Question: at which share of N replaced by C does the volume per atom of ZrN (rock salt) reach 12.6 Å³, within 0.1 Å³? The answer is obtained from r2SCAN calculations in the unnamed code. Calculations are available only at 0, 25, 50, 75 and 100 %.

The search begins at 100 % with a result of 13.1 Å³. The value from the first run, taken at the outermost setting, was too high. This left one side of the range open, and 75 % was tried next, with the result 12.8 Å³. The straight line through the previous two results meets the target at roughly 58 %, so the next run is at 50 %, the closest setting available. It gives 12.6 Å³. The deviation from the target 12.6 Å³ is within the tolerance, so the search stops here.